This brief records a search for the pressure that brings the change in volume per atom of C (diamond) to -3.51 %, to within 0.10 %, using PET-OMat-S as implemented in UPET. The runs were restricted to 4, 8, 12 and 16 GPa, and no other settings can be evaluated.

The run at 8 GPa returns -1.81 %. Since the value is too high and the direction is not yet known, 4 GPa is tried next. The result is -0.92 %.

From the last two runs, a linear estimate puts the target at approximately 15.6 GPa. The nearest setting that can be used is 16 GPa, which gives -3.47 %. With this result inside the tolerance, the search stops.

The table below lists all runs described above, in the order in which they were carried out.

| pressure (GPa) | change in volume (%) |
|---|---|
| 8 | -1.81 |
| 4 | -0.92 |
| 16 | -3.47 |